A crystal with a set Debye temperature among crystals of three elements

Which of 11 crystals of three elements has a Debye temperature of 230.51 K, within 10.00 K? Debye temperature is calculated one candidate at a time with PET-OMat-S in UPET. The table gives the mean nearest-neighbour distance of each candidate, taken from earlier calculations.

| candidate | structure | mean nearest-neighbour distance (Å) |
|---|---|---|
| TaNbSi2 | Pmmm | 2.60 |
| MgMnS2 | C2/m | 2.61 |
| FePd6Sb | P4/mmm | 2.76 |
| CoNiGe4 | R-3m | 2.44 |
| InCuSn | P3m1 | 2.72 |
| In4NiCu | P4/mmm | 2.71 |
| TiPt2Mo5 | P-4m2 | 2.56 |
| TiNiGe | half-Heusler | 2.45 |
| Hg2Re2O7 | Fd-3m | 2.04 |
| ScTiO3 | cubic perovskite | 2.08 |
| GeSn5N8 | R-3m | 2.10 |

Earlier results for crystals of three elements show that those with a larger mean nearest-neighbour distance mostly have a lower Debye temperature. This guides the choice. Run 1 is InCuSn, with Debye temperature at 107.17 K. The result is too low, so TiNiGe follows, its mean nearest-neighbour distance smaller at 2.45 Å. Result 462.02 K. Linear estimate from the last two results: mean nearest-neighbour distance about 2.63 Å. Closest remaining is MgMnS2, at 2.61 Å, giving 418.47 K. The result is too high, so In4NiCu follows, its mean nearest-neighbour distance larger at 2.71 Å. Result 230.72 K. That meets the target. The search ends with this crystal after four runs.